This section describes a search among 11 crystals that contain fluorine for a volume per atom of 12.28 Å³, allowing 0.30 Å³. Candidates are calculated one at a time with PBE+D3 in SIESTA. For every candidate we already know the mean atomic mass, as given in the following table.

| candidate | mean atomic mass (u) |
|---|---|
| BiF5 (I4/m) | 51 |
| MgZnNF (P-6m2) | 31 |
| RbCaF3 (cubic perovskite) | 37 |
| Mg3CdF8 (Pm-3m) | 28 |
| CaMgF4 (Cmc2_1) | 23 |
| Rb4Cl3F (Pm-3m) | 58 |
| CaMgF4 (Pmn2_1) | 23 |
| CaMgF4 (Cmcm) | 23 |
| Zn3CdF8 (Pm-3m) | 38 |
| LuAuH2F2 (R3m) | 69 |
| MgZnAsF (P-6m2) | 46 |

Among crystals that contain fluorine, a higher mean atomic mass mostly goes with a larger volume per atom, as earlier results show. This tells us which candidates to try first.

Our first calculation is for LuAuH2F2, and the result is 14.14 Å³. We are above the target, so a crystal with a lower mean atomic mass comes next. For BiF5, with 51 u, the value is 15.74 Å³. Here the rule of thumb fails, since BiF5 lies further from the target than before. Other factors besides the mean atomic mass play a part, and the search continues. We are above the target, so a crystal with a lower mean atomic mass comes next. For MgZnAsF, with 46 u, the value is 19.14 Å³. Contrary to the rule of thumb, MgZnAsF takes us further from the target. The mean atomic mass evidently does not decide the matter alone, and we continue. Since the value is too high, we choose MgZnNF, which has a lower mean atomic mass of 31 u. The calculation yields 12.24 Å³. This value lies within the tolerance of the target, so this crystal is the one we were looking for.